Searching among crystals of two elements for a chosen estimated Vickers hardness

Which of 8 crystals of two elements has an estimated Vickers hardness of 6.31 GPa, within 0.40 GPa? The estimated Vickers hardness is calculated with optB88-vdW in CP2K, one candidate at a time. The table below lists the candidates together with their mean nearest-neighbour distance, as obtained in earlier calculations.

```
candidate    structure  mean nearest-neighbour distance (Å)
GaP        zinc blende                               2.3915
Si11Ge            Pmm2                               2.3685
SiC        zinc blende                               1.8954
AlAs       zinc blende                               2.4813
GaAs       zinc blende                               2.5018
SiGe                Cm                               2.4036
GaN           wurtzite                               1.9741
GaN        zinc blende                               1.9775
```

In crystals of two elements, as earlier calculations show, a larger mean nearest-neighbour distance mostly coincides with a lower estimated Vickers hardness. The search takes this tendency as its guide.

The first candidate is GaN (wurtzite), whose estimated Vickers hardness comes out as 15.31 GPa. With the value above the target, Si11Ge is chosen for its larger mean nearest-neighbour distance of 2.3685 Å. Its result is 9.61 GPa. The result exceeds the target, and the search turns to a larger mean nearest-neighbour distance. The choice is AlAs, at 2.4813 Å, which yields 6.30 GPa. This crystal fulfils the requirement, and no further candidates need to be examined.